## Searching among crystals that contain tin for a given density

The question is which of 12 crystals that contain tin has a density of 6.82 g/cm³ to within 0.20 g/cm³. The density is obtained candidate by candidate from LDA calculations in GPAW 26.7.0. The table below gives the mean atomic mass of each candidate, which is already known.

```
candidate  structure  mean atomic mass (u)
Sn3C           P-3m1                  92.0
CdSn2Cl6       P-31m                  62.5
YAu2Sn       Heusler                 150.4
Sr2TiSnO6       Pmm2                  43.8
SnPbTeSe        P3m1                 133.1
Ti2GeSnC2       P3m1                  51.8
Be2SiSnN4      I-42m                  27.6
Si8Ge2SnC         C2                  41.7
SnGeSiC         P3m1                  57.9
SnSO           P2_13                  55.6
KSnSb         P6_3mc                  93.2
LaYSn6         Fm-3m                 117.5
```

To decide which candidate to try, we rely on earlier results for crystals that contain tin, in which those with a higher mean atomic mass mostly also have a higher density. The first candidate is LaYSn6, whose density comes out at 7.81 g/cm³. Since the result is above the target, we turn to a crystal with a lower mean atomic mass, namely Sn3C (92.0 u). It gives 6.71 g/cm³. The search is thus finished after two runs, since this crystal is the one we set out to find.